Pressure needed to reach a target lattice parameter c in In8Te6SeS (Cmm2)

The task is to find the pressure at which In8Te6SeS (Cmm2) has a lattice parameter c of 11.8811 Å, to within 0.0400 Å. The calculations use PBE in VASP 6.6.1. Calculations are available only at the following settings: 0, 1, 2 and 3 GPa.

We begin at 0 GPa, where the calculation gives 12.1014 Å.
Because pressure usually shortens the lattice parameters, a result that is too high tells us which side to search on. The next run uses 2 GPa and gives 11.6715 Å.
The last two results, joined by a straight line, reach the target at about 1.0 GPa. Taking the nearest available setting, 1 GPa, gives 11.8592 Å.
This is close enough to 11.8811 Å to stop, after three runs in total.